The question was which biaxial strain in the (001) plane gave Fe9CoPt2 (C2/m) a density of 10.875 g/cm³, within 0.030 g/cm³. It was answered with calculations using EAM in LAMMPS 22 Jul 2025. Runs were possible only at the following settings: 0, +1.5, +3 and +4.5 %.

At 0 %, the first run gave 11.439 g/cm³. Because stretching a crystal usually lowers its density, a result that was too high indicated which side to search next. The workflow ran +3 % and obtained 11.051 g/cm³. Following a straight line through the last two points, the target was expected at about +4.4 %. The next run, at +4.5 %, gave 10.872 g/cm³. The result lay close enough to the target of 10.875 g/cm³, so the search stopped here.